### Finding the biaxial strain in its plane that gives ZrHfSeS3O2 (single layer) a wanted effective hole mass

The task in this entry is to find the biaxial strain in its plane at which the effective hole mass of ZrHfSeS3O2 (single layer) comes to 0.53 mₑ, with a tolerance of 0.01 mₑ. I use GLLB-SC in GPAW. The structures used here had been relaxed beforehand with PBE, not with the method of the calculations themselves. Only the settings -2, -1, +1 and +2 % are open to calculation.

I start at −1 % and obtain 0.42 mₑ. That is too low, and one run does not show which way to go, so I make a second run at −2 %. It gives 0.40 mₑ. Since the last step led away from the target, the next run is at +1 %, on the other side. It gives 0.51 mₑ. From the last two runs, a straight line points to about +1.5 %. At +2 %, the nearest available setting, the result is 0.53 mₑ. This is within the tolerance, so I stop here.